# Selection from crystals of space group P3m1 that contain phosphorus by elastic constant C11

This search looked among 12 crystals of space group P3m1 that contain phosphorus for one with an elastic constant C11 of 113.56 GPa, within 6.00 GPa, calculating one candidate after another with PET-OMAD-S in UPET 0.3.1.

Values of the volume per atom from earlier calculations are given below for all candidates.

| candidate | volume per atom (Å³) |
|---|---|
| Al3GaPN3 | 12.698 |
| GaIn2SbP2 | 26.367 |
| In3AsPN | 22.751 |
| Al3AsPN | 17.515 |
| AlIn3P4 | 24.105 |
| Mg2HgAsP | 20.433 |
| In6Sb2AsP3 | 28.752 |
| Al2Ga4Sb3P3 | 24.293 |
| In4B2Sb3P3 | 24.051 |
| Mg2CdAsP | 20.430 |
| Mg2ZnAsP | 18.879 |
| TaWMoP3 | 14.558 |

Among crystals of space group P3m1 that contain phosphorus, earlier results had shown that the elastic constant C11 was mostly lower where the volume per atom was larger. The candidates were picked with this in mind.

The calculation for In6Sb2AsP3, taken first, gave 85.13 GPa.

Since the value fell short of the target, GaIn2SbP2, with its smaller volume per atom of 26.367 Å³, was taken next, giving 83.12 GPa.

Against the rule of thumb, GaIn2SbP2 took the result further from the target. The volume per atom was clearly not the only factor, and the search continued. Since the value fell short of the target, AlIn3P4, with its smaller volume per atom of 24.105 Å³, was taken next, giving 113.71 GPa.

This was the crystal that was sought, and the search stopped after three runs.